The task in this entry is to find the share of Cu replaced by Au at which the density of Cu2AgSn (Heusler) comes to 12.3 g/cm³, with a tolerance of 0.2 g/cm³. I use r2SCAN in VASP. I can only run calculations at the following settings: 0, 12.5, 50, 75 and 100 %.

A first calculation at 0 % yields 9.4 g/cm³. I began at an extreme setting, and the value came out too low. That leaves the settings on a single side, and of these I take 50 % next. The result is 11.5 g/cm³. A linear estimate from the last two runs puts the target near 69 %. I run at 75 %, the closest available setting, and get 12.4 g/cm³. The result falls inside the tolerance, and I stop the search at this point.

I list all runs described above in the order in which I made them.

\begin{tabular}{lr}
\hline
share replaced (\%) & density (g/cm³) \\
\hline
0 & 9.4 \\
50 & 11.5 \\
75 & 12.4 \\
\hline
\end{tabular}